Search over biaxial strain in the (001) plane for TiC (rock salt), target volume per atom 9.66 Å³ within 0.02 Å³, using GFN1-xTB in tblite 0.8.0. The settings are limited to -1.6, -0.8, 0, +0.8 and +1.6 %.

First run at −1.6 %: 9.61 Å³. The value is too low. Since stretching a crystal usually gives it more volume, the next setting is 0 %, which gives 9.80 Å³.

The target lies between the results at −1.6 % and 0 %, so next is −0.8 %: 9.70 Å³. No match. The target of 9.66 Å³ sits between the results for the adjacent settings −1.6 % and −0.8 %, both outside tolerance. −0.8 % is closest with 9.70 Å³. A straight line between the two results meets the target at roughly −1.16 %.

All runs above are tabulated here in order of execution.

```
strain (%)  volume per atom (Å³)
−1.6                        9.61
0                           9.80
−0.8                        9.70
```